Finding the right strain along [001] under uniaxial stress for a chosen mean nearest-neighbour distance in ZrTi7N4 (Amm2)

We look for the strain along [001] under uniaxial stress that gives ZrTi7N4 (Amm2) a mean nearest-neighbour distance of 2.049 Å, within 0.001 Å. Each run is a PET-MAD-S 1.6 calculation in UPET. Runs were possible at a fixed set of settings only. These were -3, -2, -1 and 0 %.

At 0 %, the calculation gives 2.069 Å. The current value is too high. Here the physics helps, since stretching a crystal usually moves its atoms apart. The next setting is therefore -1 %. It gives 2.063 Å. A linear estimate from the last two results points to about -3.3 %. We run the closest setting, -3 %, and get 2.049 Å. That is within the tolerance, and the search ends.